Among 12 crystals of space group P-6m2 that contain nitrogen, the aim is to find a crystal with a density of 8.3 g/cm³, within 0.3 g/cm³. Each candidate is calculated in turn, using PET-OMat-S in UPET.

For all candidates the mean atomic mass is known in advance, as the following table shows.

| candidate | mean atomic mass (u) |
|---|---|
| Zr2HfN3 | 67.16 |
| Li6BiN | 33.08 |
| ZrWN2 | 75.77 |
| CrRuCN | 44.77 |
| CrMo3N4 | 49.48 |
| Li6AsN | 16.32 |
| Hf2Mo2CN3 | 75.36 |
| TaMnN2 | 65.98 |
| Cr2CN | 32.50 |
| MgGeN2 | 31.24 |
| Li6SbN | 22.18 |
| Ta2MoCN2 | 82.98 |

In earlier results for crystals of space group P-6m2 that contain nitrogen, crystals whose mean atomic mass is higher mostly have a density that is higher, which serves as a guide for the selection.

For Hf2Mo2CN3, the first crystal calculated, the density is 11.1 g/cm³. With the last result too high, CrMo3N4 is chosen next for its lower mean atomic mass of 49.48 u. Its calculation gives 8.5 g/cm³. The calculation for CrMo3N4 gives 8.5 g/cm³, which meets the target. In total, two runs were needed.